Screening of crystals that contain cadmium for a chosen minimum optical phonon frequency

The task was to identify, among 14 crystals that contain cadmium, a crystal with a minimum optical phonon frequency of 20.78 cm⁻¹ ± 2.00 cm⁻¹. I calculated candidates one by one using PET-MAD-S 1.6 in UPET 0.3.1. The volume per atom of each candidate is known from earlier calculations and is listed below.

| candidate | volume per atom (Å³) |
|---|---|
| CdHgSeS (P3m1) | 27.507 |
| Mg5Cd3S8 (Cmm2) | 23.652 |
| SrCd2As2 (P-3m1) | 25.828 |
| ZnCd3SeS3 (Pm) | 24.637 |
| Cd6Te2SeS3 (P3m1) | 28.962 |
| VCdAsO6 (P-1) | 11.972 |
| GaCd2CuS4 (I-42m) | 21.820 |
| MgCdS2 (P4/mmm) | 19.127 |
| CdPbSe2 (R-3m) | 26.060 |
| Cd2SeS (P6_3mc) | 27.024 |
| Mg3CdSeS3 (Amm2) | 24.182 |
| ZnCd3Se4 (Cm) | 27.221 |
| CdHg3Se4 (P-43m) | 29.553 |
| Mg2Cd2HgS5 (R3m) | 24.456 |

Earlier results for crystals that contain cadmium link the two properties: a larger volume per atom mostly means a lower minimum optical phonon frequency. I pick the candidate accordingly. I started with MgCdS2 and obtained 89.77 cm⁻¹. Since the value exceeds the target, I took CdHg3Se4, whose volume per atom is larger at 29.553 Å³. The result was 12.68 cm⁻¹. Linear estimate: volume per atom of about 28.458 Å³. Nearest remaining candidate: Cd6Te2SeS3, 28.962 Å³. Result: 20.48 cm⁻¹. This is the crystal the search was meant to find, and no further candidates need checking.